Finding the biaxial strain in the (001) plane that gives TaVO5 (P2_1/m) a chosen minimum direct gap

At what biaxial strain in the (001) plane does the minimum direct gap of TaVO5 (P2_1/m) reach 1.791 eV, within 0.005 eV? We answer this with calculations using PBE in CP2K. Only the following settings are available for runs: -1.2, 0, +1.2 and +2.4 %.

A first calculation at -1.2 % yields 1.683 eV. An initial calculation at the limit of the range gave a value below the target. Only settings in one direction are therefore left, and 0 % follows with 1.733 eV. A straight line through the last two runs reaches the target at about +1.4 %. The nearest available setting is +1.2 %, which gives 1.780 eV. Not far enough yet. The next setting along the same direction is +2.4 %, and it gives 1.803 eV. No setting meets the target of 1.791 eV. Its value lies between the results for the neighbouring settings +1.2 % and +2.4 %, but both miss the tolerance. The nearer one is +1.2 %, which gives 1.780 eV. Interpolating linearly between them, the target would be reached at about +1.8 %.